# Mean nearest-neighbour distance as a selection criterion for crystals of three elements

Among 16 crystals of three elements, the one with a mean nearest-neighbour distance of 2.92 Å, within 0.03 Å, is sought. The mean nearest-neighbour distance is calculated with PBEsol in VASP 6.6.1 for one candidate at a time.

Known values of the mean atomic mass for the candidates are collected in the table below.

| candidate | structure | mean atomic mass (u) |
|---|---|---|
| TiPdSn | half-Heusler | 91 |
| Cu3Hg3P4 | P-43m | 92 |
| NbMoC2 | Pmm2 | 53 |
| Ga2InAs3 | P6_3mc | 80 |
| YNi2Ge2 | I4/mmm | 70 |
| Sc8TeSe7 | C2/m | 65 |
| EuPbS2 | R-3m | 106 |
| Hf3TiC4 | Pmmm | 79 |
| NiIr4Si10 | I4/m | 74 |
| FeCo2Pd | P2/m | 70 |
| MgTiO3 | P4mm | 24 |
| RbTa2O5 | Cmmm | 66 |
| Al4Sb3P | P-43m | 63 |
| Cu5AuSn6 | C2/m | 102 |
| CuAuO2 | R-3m | 73 |
| GaAl3N4 | R-3m | 26 |

Earlier results for crystals of three elements show that those with a higher mean atomic mass mostly have a larger mean nearest-neighbour distance. This is used to guide the choice of candidates. The search starts with NiIr4Si10, which gives 2.39 Å. This result is below the target, so a crystal with a higher mean atomic mass is taken next: Cu5AuSn6, whose mean atomic mass is 102 u. It gives 2.61 Å. The last result falls short of the target. A candidate with a higher mean atomic mass is therefore calculated: EuPbS2 (106 u), which yields 2.90 Å. With this result inside the tolerance, the crystal is identified as the one sought, after three runs.